### Finding a match for a given elastic constant C12 in crystals of 5 elements

Search among 10 crystals of 5 elements for an elastic constant C12 of 210 GPa, tolerance 7 GPa. Method: PET-OMat-S in UPET, one candidate per run. The table lists the volume per atom for each candidate, from earlier calculations.

\begin{tabular}{lrr}
\hline
candidate & structure & volume per atom (Å³) \\
\hline
MgMn6Al2GaAs3 & P-6m2 & 14.35 \\
ScAlGa3InN6 & R3 & 12.67 \\
Cu4SeC4S3N4 & R3m & 18.14 \\
ScCrFeCoO6 & R3 & 10.27 \\
CdCuAgSnSe4 & I-4 & 27.04 \\
Co2NiPtSi2Ge2 & P4mm & 13.10 \\
VMnCrAlO6 & R3 & 10.19 \\
ZrHf4TiSi2O16 & P-4m2 & 11.97 \\
Mg3Cd4HgSe4S4 & P3m1 & 26.95 \\
TaNbW2CN3 & P4mm & 10.66 \\
\hline
\end{tabular}

For crystals of 5 elements, earlier results show a trend: those with a larger volume per atom mostly have a lower elastic constant C12. The search uses this.

1. MgMn6Al2GaAs3 is calculated first and gives 91 GPa.
2. Below target. Next candidate: ScCrFeCoO6, whose volume per atom is smaller at 10.27 Å³. Result: 146 GPa.
3. Too low, so we look for a smaller volume per atom. VMnCrAlO6 has 10.19 Å³. It gives 206 GPa.

The target was 210 GPa. This crystal meets it, so the search stops.